We look for the strain along [001] under uniaxial stress at which Li2TiNiS4 (P2/m) has a transverse strain of 0.313 %, within 0.050 %. All runs use PBEsol in VASP 6.6.1. At present, runs can be done only at -2, -1, +1 and +2 %.

The first run, at +2 %, gives -0.439 %. The value so far is too low. Since a crystal that is stretched in one direction usually shrinks across it, the next run used +1 %, which gave -0.225 %. The step helped but fell short, so we go further, to -2 %, which gives 0.658 %. A straight line through the last two results meets the target at about -0.8 %, so we run at the nearest available setting, -1 %, and get 0.281 %. The target, 0.313 %, is met within tolerance. Search complete.